### Finding a wanted volume per atom among crystals of space group C2/m that contain antimony

The task is to find, among 10 crystals of space group C2/m that contain antimony, a crystal with a volume per atom of 31.72 Å³, within 0.60 Å³. Each candidate is calculated in turn with PET-MAD-S 1.6 in UPET. The table below gives the known mean atomic mass of each candidate.

| candidate | mean atomic mass (u) |
|---|---|
| Cd2Sb2O7 | 52.8 |
| Ga6SbPS4 | 58.3 |
| BiSbTe4 | 140.2 |
| AlIn2Sb2As | 95.8 |
| Ba2BiSbS6 | 79.8 |
| K4AgAuSb2 | 88.1 |
| AlIn2Sb2P | 88.5 |
| Ca4NbSbS8 | 45.1 |
| AlIn2Sb2N | 85.7 |
| SrCaCd4Sb4 | 106.4 |

Among crystals of space group C2/m that contain antimony, a higher mean atomic mass has mostly gone with a larger volume per atom in earlier results, which helps us decide what to try.

1. Our first calculation is for Ga6SbPS4, and it gives a volume per atom of 18.70 Å³.
2. Since the result is below the target, we pick a crystal with a higher mean atomic mass, namely SrCaCd4Sb4 (106.4 u). It gives 29.80 Å³.
3. The value falls short, so we look for a higher mean atomic mass. BiSbTe4 has 140.2 u and gives 33.43 Å³.

After three runs, the search ends without a match. Judging by the results so far and the rule that guided the search, the crystal we want should have a mean atomic mass between 106.4 u and 140.2 u, but none of the untried candidates falls in that range. The closest result came from BiSbTe4, at 33.43 Å³.